Using PET-OMat-S in UPET, we calculate the volume per atom of 12 crystals that contain scandium, one at a time, until we find one at 19.105 Å³ within 0.500 Å³.

The table below lists the mean atomic mass of each candidate, which is already known.

```json
[
  {"candidate": "ScNbSi2O8", "structure": "I-4m2", "mean atomic mass (u)": 26.84},
  {"candidate": "ScAg2", "structure": "I4/mmm", "mean atomic mass (u)": 86.90},
  {"candidate": "ScMnCoMo", "structure": "P4mm", "mean atomic mass (u)": 63.69},
  {"candidate": "ScAlIn2N4", "structure": "Pmm2", "mean atomic mass (u)": 44.70},
  {"candidate": "LiLu4ScS8", "structure": "F-43m", "mean atomic mass (u)": 72.02},
  {"candidate": "ScInC3N6", "structure": "Cm", "mean atomic mass (u)": 25.44},
  {"candidate": "Sc5Al3N8", "structure": "C2/m", "mean atomic mass (u)": 26.11},
  {"candidate": "LiSc3", "structure": "Cu3Au type", "mean atomic mass (u)": 35.45},
  {"candidate": "ScAl2GaO6", "structure": "P-3m1", "mean atomic mass (u)": 26.46},
  {"candidate": "Li2ScNbRh4", "structure": "R-3m", "mean atomic mass (u)": 70.42},
  {"candidate": "Na2Li2ScNbN4", "structure": "Pm", "mean atomic mass (u)": 25.38},
  {"candidate": "YScGaN3", "structure": "P3m1", "mean atomic mass (u)": 40.93}
]
```

We can use what earlier results tell us about crystals that contain scandium. In these, the ones with a higher mean atomic mass mostly also have a larger volume per atom, and this steers the search. Our first calculation is for Na2Li2ScNbN4, with a result of 12.180 Å³. The value lies below the target, so we turn to ScMnCoMo, whose mean atomic mass of 63.69 u is higher. It comes out at 14.368 Å³. Too low. The next candidate should have a higher mean atomic mass, so we pick ScAg2, with 86.90 u, and get 18.981 Å³. This is the crystal we were looking for.